### Pressure at which Ti2NbAlC2 (P3m1) attains the wanted lattice parameter a

For Ti2NbAlC2 (P3m1), the pressure giving a lattice parameter a of 3.0471 Å within 0.0030 Å is located with PBE calculations in the unnamed code. Calculations can be carried out only at 0, 3, 6, 9 and 12 GPa.

The calculation at 0 GPa yields 3.1078 Å. It is known that pressure usually shortens the lattice parameters. With the current value too high, 6 GPa was therefore chosen next, and 3.0757 Å was obtained.

A linear estimate from the last two runs puts the target near 11.3 GPa. At 12 GPa, the closest setting available, 3.0477 Å is obtained. This is within the tolerance, and the search ends.

Listed below are all of the runs mentioned, in the order in which they were performed.

| pressure (GPa) | a (Å) |
|---|---|
| 0 | 3.1078 |
| 6 | 3.0757 |
| 12 | 3.0477 |